Among 12 crystals that contain silicon, which one has a band gap of 1.7 eV, within 0.1 eV? Calculations with WC in SIESTA 5.4.2 check one candidate at a time. The geometries used here were relaxed with another method, PBE.

For every candidate, the mean atomic mass is already available:

```
candidate,structure,mean atomic mass (u)
WSiGeO6,P2,42.28
VSi2,Cmcm,35.70
SiO2,I4_1/amd,20.03
ZrTi2MoSi8,C222,42.30
Pt2SiGe,Pmma,122.72
SiSn,R3m,73.40
SiGeSn2,Imm2,84.53
Si2PbN4,Pm,45.63
CoNi2Si6,P-3m1,38.31
Si2GeSnO8,Pmmm,31.29
LaAu2Si2,I4/mmm,117.80
ZrSi5N8,I-4,24.55
```

Earlier results for crystals that contain silicon help here. In these, the band gap is mostly smaller when the mean atomic mass is higher. First candidate: SiGeSn2. Result: 0.0 eV. This is too low, so we need a lower mean atomic mass. ZrTi2MoSi8 has 42.30 u. Its result is 0.0 eV. Too low. Next is SiO2, whose mean atomic mass is lower (20.03 u). The result is 5.7 eV. From the last two results, a straight line points to a mean atomic mass near 35.66 u. VSi2 is nearest among the rest, at 35.70 u. It gives 0.0 eV. The last two results give a straight line. The target lies at a mean atomic mass of about 31.03 u. Of the candidates left, Si2GeSnO8 (Pmmm) is closest (31.29 u). It gives 1.5 eV. That is too low. So a crystal with a lower mean atomic mass is next: ZrSi5N8, with 24.55 u. It gives 3.2 eV. Result: no crystal found. The runs so far and the search rule place the mean atomic mass between 24.55 u and 31.29 u. No untried candidate lies in that range. The closest value came from Si2GeSnO8 (Pmmm), with 1.5 eV.